### Adjustment of biaxial strain in the (110) plane to reach a set volume per atom for Li3PS4 (I-42m)

The aim was to find the biaxial strain in the (110) plane at which the volume per atom of Li3PS4 (I-42m) reached 20.185 Å³, within 0.020 Å³. This was determined by calculations with PBE in Quantum ESPRESSO. At no setting other than -0.75, 0, +0.75 and +1.5 % was a run possible.

Starting at +0.75 %, the calculation returned 20.016 Å³. The value so far was too low. Since stretching a crystal usually gives it more volume, the next run used +1.5 %, which gave 20.180 Å³. This was within the tolerance, and the search ended.